Comparing sheets that contain titanium against a target maximum atomic spin moment

Which of 10 sheets that contain titanium has a maximum atomic spin moment of 0.60 μB, within 0.03 μB? The maximum atomic spin moment is calculated for one candidate at a time, with PBE+D3(BJ) in VASP. The mean nearest-neighbour distance of each candidate is known from earlier calculations and is listed below.

| candidate | form | mean nearest-neighbour distance (Å) |
|---|---|---|
| TiCl3 | single layer | 2.41 |
| TiVTe4 | 2 layers | 2.71 |
| TiBr3 | 2 layers | 2.54 |
| TiVS4 | 2 layers | 2.36 |
| TiNiCl6 | 2 layers | 2.35 |
| Ti2Br3Cl3 | single layer | 2.45 |
| TiIrBr6 | single layer | 2.52 |
| TiRhCl6 | 2 layers | 2.34 |
| TiPS3 | single layer | 2.15 |
| TiVTe2Se2 | single layer | 2.57 |

Within sheets that contain titanium, those with a larger mean nearest-neighbour distance have mostly shown a larger maximum atomic spin moment in earlier results, and this guides the search.

The search begins with TiNiCl6. Its maximum atomic spin moment is 1.42 μB. Since the value is too high, we turn to TiPS3, with a smaller mean nearest-neighbour distance of 2.15 Å. The result is 0.59 μB. With this result, the search has found its crystal after two runs.